At which biaxial strain in the (001) plane does the volume per atom of AlB2PN2 (I-4m2) reach 9.23 Å³, within 0.03 Å³? We answer this with calculations using PET-MAD-S 1.6 in UPET 0.3.1. The runs are limited to -2.4, -1.2, 0, +1.2 and +2.4 %.

A first run at -2.4 % gives 9.08 Å³. The result so far is too low. We know that stretching a crystal usually gives it more volume. So the next run uses -1.2 %. It gives 9.24 Å³.

The tolerance is met. The search took two runs in total. The runs can be interpolated. Exactly 9.23 Å³ then corresponds to about -1.27 %.